Here is how I searched 9 crystals that contain zinc for a volume per atom of 12.355 Å³, within 0.500 Å³. The runs used HSE06 in the unnamed plane-wave code, one candidate at a time. The table lists the mean atomic mass of each candidate. These values were known beforehand.

```
candidate,structure,mean atomic mass (u)
Zn2SiSnP4,I-4,50.18
ZnGeSb2,I-42d,95.38
Ba2ZnWO6,Fm-3m,61.99
Y2ZnNiO6,R-3,39.79
ZnCdO2,P4/mmm,52.45
TiZnCu2Se2S2,Fmm2,57.80
ZnGeO3,Pnma,37.20
MgZn3Se4,Pm,67.04
ZnAlAsSe,R3m,61.56
```

The choice follows a trend seen for crystals that contain zinc: where the mean atomic mass is higher, the volume per atom is mostly larger too.

The first candidate was ZnAlAsSe. Its volume per atom came out at 23.010 Å³.

The value was too high, so the next candidate needed a lower mean atomic mass. ZnGeO3 has 37.20 u. Its result was 9.245 Å³.

The last two results, on a straight line, call for a mean atomic mass near 42.70 u. Among the remaining crystals, Y2ZnNiO6 is closest with 39.79 u. Its result was 10.707 Å³.

The value was too low, so the next candidate needed a higher mean atomic mass. Zn2SiSnP4 has 50.18 u. Its result was 20.881 Å³.

I stopped the search after four runs. We were aiming at 12.355 Å³, and the crystal did not turn up. From the results and the search rule, its mean atomic mass should be between 39.79 u and 50.18 u. There is no untried candidate in that range. The nearest result was for Y2ZnNiO6, at 10.707 Å³.